For ZrHfO4 (Pc), the pressure is changed until the volume per atom is 11.63 Å³, within 0.01 Å³. All runs are done with PBE in the unnamed plane-wave code. Only the values 0, 1.5, 3 and 4.5 GPa can be sampled in the calculations.

The starting point is 0 GPa. It gives 11.92 Å³. The value is too high at this point. We moved to 1.5 GPa, since pressure lowers the volume per atom. The new value is 11.83 Å³. The last two runs, joined by a straight line, point to about 4.8 GPa. At 4.5 GPa, the nearest available setting, the result is 11.63 Å³. This result lies close enough to the target of 11.63 Å³. The search stops after three runs.

For reference, every run is listed below in the order it was made.

<table>
<tr><th>pressure (GPa)</th><th>volume per atom (Å³)</th></tr>
<tr><td>0</td><td>11.92</td></tr>
<tr><td>1.5</td><td>11.83</td></tr>
<tr><td>4.5</td><td>11.63</td></tr>
</table>